### Searching crystals of space group Immm for one with the wanted electronic permittivity

To find which of 10 crystals of space group Immm has an electronic permittivity within 0.1 of 2.4, I calculated the candidates in turn with PBEsol, using the unnamed plane-wave code.

For each candidate, the minimum direct gap is known from calculations done before:

| candidate | minimum direct gap (eV) |
|---|---|
| Zr3SnO8 | 2.54 |
| SrZn2O3 | 1.91 |
| Hf3PbO8 | 1.37 |
| NaLi2F3 | 7.47 |
| Hf3SiO8 | 2.68 |
| Hf3GeO8 | 2.25 |
| SrMg2O3 | 3.30 |
| Sr2CaF6 | 7.03 |
| KIn2Cl3 | 2.03 |
| SiGe2SnO8 | 1.96 |

I chose with one rule in mind: for crystals of space group Immm, earlier results show the minimum direct gap and the electronic permittivity mostly move in opposite directions, so a larger minimum direct gap points to a lower electronic permittivity.

I began with SrMg2O3 and found an electronic permittivity of 3.6.

The result exceeded the target, and a candidate with a larger minimum direct gap was chosen, Sr2CaF6 at 7.03 eV. This gave 2.3.

That makes this the crystal I was after, matching 2.4 closely enough.